We require the pressure that brings the lattice thermal conductivity at 300 K of CdZnS2 (P-4m2) to 13.1 W/(m K) (tolerance 0.1 W/(m K)). Runs were made with UPET at the PET-MAD-S 1.6+D3(BJ) level. For this study, calculations are possible at 0, 0.5, 1 and 2 GPa and at no other setting.

The initial run was made at 0 GPa and gave 13.4 W/(m K). Because the first setting was at the edge of the range and its value was too high, the remaining settings all lie in one direction. 1 GPa follows and returns 12.7 W/(m K). The last two runs, joined by a straight line, point to about 0.43 GPa. The run at 0.5 GPa, the nearest available, gives 13.1 W/(m K). This is within tolerance of the target, so the search ends after three runs.